# Among point defects in crystals that contain tellurium: finding a crystal with a given change in volume per atom

The task was to find a crystal with a change in volume per atom of -2.22 %, within 0.10 %, among 10 point defects in crystals that contain tellurium. Calculations used r2SCAN in VASP 6.6.1, one crystal after another. The table shows the distance to the site's neighbours of the candidates, as found in earlier calculations.

```
candidate    crystal structure                      defect  mean distance to neighbours (Å)
CdSn2Te2Se                P3m1  Cl-doped, cell of 24 atoms                            3.079
Li2ZrTeO6                   R3  Se-doped, cell of 40 atoms                            1.818
CdHgTeSe                  Pmm2                    12.5% Br                            3.043
Cd2Hg2Te3Se                R3m  Sb-doped, cell of 32 atoms                            2.998
MgZnCdTe3                 P3m1  Bi-doped, cell of 36 atoms                            2.834
Hg2TeS                     R3m  Bi-doped, cell of 28 atoms                            2.802
Ga4SnSb2Te               I-42m  Cl-doped, cell of 32 atoms                            2.805
RhTe2                     Pa-3   P-doped, cell of 24 atoms                            2.513
Mg2TeSe                 Pmn2_1   S-doped, cell of 32 atoms                            2.485
InTe                    I4/mcm                      25% Br                            2.848
```

Among point defects in crystals that contain tellurium, a larger distance to the site's neighbours had mostly gone with a larger change in volume per atom in earlier results. We used this to choose. The search began with S-doped Mg2TeSe, which gave -2.47 %. The value fell short, so we moved to a larger distance to the site's neighbours. P-doped RhTe2, at 2.513 Å, gave -2.24 %. That was within the tolerance, so this crystal was the one sought. No more crystals were tried.